## The thickness of a film with (10-10) faces that gives Ti (P6/mmm) a chosen density of states near the Fermi level

The target is a density of states near the Fermi level of 1.30 states/eV per atom for Ti (P6/mmm), within 0.02 states/eV per atom. The setting to vary is thickness of a film with (10-10) faces. Each run uses LDA in VASP 6.6.1. The settings at which a calculation may be performed are restricted to 5.1, 9, 12.9 and 16.7 Å.

Start at 5.1 Å. The result is 1.72 states/eV per atom. The first value was too high. It came from a setting at the end of the range. Every other setting lies on the same side. We try 12.9 Å and get 1.30 states/eV per atom. The target is met within the tolerance. That ends the search after two runs.